## Selecting from crystals that contain hafnium by maximum atomic spin moment

Find which of 9 crystals that contain hafnium has a maximum atomic spin moment within 0.08 μB of 2.32 μB. Each candidate is calculated in turn, using PBEsol in Quantum ESPRESSO 7.5. Structural relaxation had been carried out beforehand with PBE. Earlier calculations give the density of states near the Fermi level of each candidate, listed below.

| candidate | structure | DOS within 0.2 eV of the Fermi level (states/eV per atom) |
|---|---|---|
| HfVN2 | P4/mmm | 0.74 |
| HfCrN2 | P4/mmm | 0.35 |
| Zr2HfCrN4 | R3m | 0.27 |
| Hf3MoSi4 | Pm | 0.52 |
| HfCr2CN2 | P3m1 | 0.55 |
| HfTiCrN3 | P3m1 | 0.41 |
| Zr2HfVN4 | P4mm | 0.53 |
| HfVC | P3m1 | 1.08 |
| HfCoNiSi2 | I-4m2 | 0.71 |

Earlier results for crystals that contain hafnium show that those with a higher density of states near the Fermi level mostly have a smaller maximum atomic spin moment. This guides the choice.

Candidate 1 is HfCoNiSi2, with a maximum atomic spin moment of 0.33 μB.

Since the value falls short of the target, we choose a lower density of states near the Fermi level: HfCrN2 (0.35 states/eV per atom), which gives 2.47 μB.

The linear estimate for the density of states near the Fermi level is about 0.38 states/eV per atom. The nearest candidate left is HfTiCrN3 (0.41 states/eV per atom), giving 1.87 μB.

Hence the search for the target of 2.32 μB ends after three runs with no match. Both the guiding rule and the results obtained call for a density of states near the Fermi level between 0.35 states/eV per atom and 0.41 states/eV per atom, and none of the candidates still untried meets this. The nearest was HfCrN2's value of 2.47 μB.